### Adjusting pressure to reach a chosen change in volume per atom in Al2GaAs3 (Imm2)

Which pressure brings the change in volume per atom of Al2GaAs3 (Imm2) to -6.298 %, within 0.300 %? Calculations with PBEsol, done in VASP, settle this. Calculations can be done at 1.5, 3, 4.5 and 6 GPa and at no other setting.

First run at 3 GPa. Result: -3.779 %.

The result lies above the target. A second run at 4.5 GPa is needed to find the direction. It gives -5.419 %.

From the last two runs, a straight line puts the target at about 5.3 GPa. At 6 GPa, the closest setting, the run gives -6.923 %.

No setting meets the tolerance. The neighbouring settings 4.5 GPa and 6 GPa give results on either side of -6.298 %. Neither is close enough. The closest is 6 GPa, with -6.923 %. A straight line between the two results reaches -6.298 % at about 5.4 GPa.